This entry documents a search among 12 crystals of space group R3m that contain phosphorus for a density of 4.82 g/cm³ (tolerance 0.03 g/cm³), evaluating candidates individually with GFN1-xTB in tblite.

For every candidate, the mean atomic mass is available in advance, as shown here.

| candidate | mean atomic mass (u) |
|---|---|
| Ga7As3P4 | 60 |
| Ga7As5P2 | 66 |
| In5B2As3P4 | 67 |
| Al2In5As3P4 | 70 |
| AlIn6As3P4 | 76 |
| In7Sb2As4P | 98 |
| Ga2In2AsP3 | 67 |
| In7Sb2P5 | 86 |
| Ga4SbAsP4 | 60 |
| Al2Ga5As5P2 | 60 |
| Al3Ga2AsP4 | 42 |
| Ga7Sb2As2P3 | 70 |

Among crystals of space group R3m that contain phosphorus, a higher mean atomic mass has mostly gone with a higher density in earlier results, and the search uses this as a guide.

The search starts with Ga7As3P4, which gives 4.30 g/cm³.

Too low, so the search moves to a higher mean atomic mass. Al2In5As3P4, with 70 u, gives 4.63 g/cm³.

The straight line through the two most recent results reaches the target at a mean atomic mass of about 76 u. AlIn6As3P4, whose mean atomic mass of 76 u is nearest, yields 4.82 g/cm³.

This value lies within the tolerance, which identifies the crystal sought. The search stops after three runs.